**Finding a crystal with a given ionisation energy among sheets that contain zinc**

The aim was to find, among 8 sheets that contain zinc, a crystal with an ionisation energy of 5.6 eV within 0.1 eV. Calculations used r2SCAN in the unnamed code, one candidate after another.

Earlier calculations give the mean nearest-neighbour distance of every candidate. These values are listed below.

<table>
<tr><th>candidate</th><th>mean nearest-neighbour distance (Å)</th></tr>
<tr><td>ZnGa2S4</td><td>2.2773</td></tr>
<tr><td>MgMnZn2Cl8</td><td>2.4782</td></tr>
<tr><td>ZnSn2O3</td><td>2.1037</td></tr>
<tr><td>MnZnCl4</td><td>2.4821</td></tr>
<tr><td>MgZnBr4</td><td>2.6380</td></tr>
<tr><td>ZnGa2Se4</td><td>2.4099</td></tr>
<tr><td>MgZnCl4</td><td>2.4743</td></tr>
<tr><td>ZnI2</td><td>2.6314</td></tr>
</table>

Among sheets that contain zinc, a larger mean nearest-neighbour distance mostly goes with a higher ionisation energy, according to earlier results. This trend guided the search.

We began with ZnSn2O3, which gives 5.3 eV. To raise the result, we chose ZnGa2S4, whose mean nearest-neighbour distance is larger (2.2773 Å). This gives 5.5 eV. Its value matches 5.6 eV within the tolerance, so this crystal is the one we looked for.